## Search over biaxial strain in the (0001) plane for a target maximum zone-centre phonon frequency without LO shift in WMoSe4 (P-6m2)

This section determines the biaxial strain in the (0001) plane required for WMoSe4 (P-6m2) to reach a maximum zone-centre phonon frequency without LO shift of 340 cm⁻¹ within 1 cm⁻¹. All runs were performed in VASP at the rev-vdW-DF2 level. Of all conceivable settings, runs are possible only at -2, -1, 0, +1 and +2 %.

An initial calculation at 0 % resulted in 343 cm⁻¹.

As the result lies above the target and the trend is not yet known, a second point was calculated at -1 %, with the result 346 cm⁻¹.

From a straight line through the last two points, the target is expected at approximately +1.0 %, so the nearest available setting, +1 %, was used next, giving 340 cm⁻¹.

The required value of 340 cm⁻¹ is reproduced within the tolerance. No further settings were tried.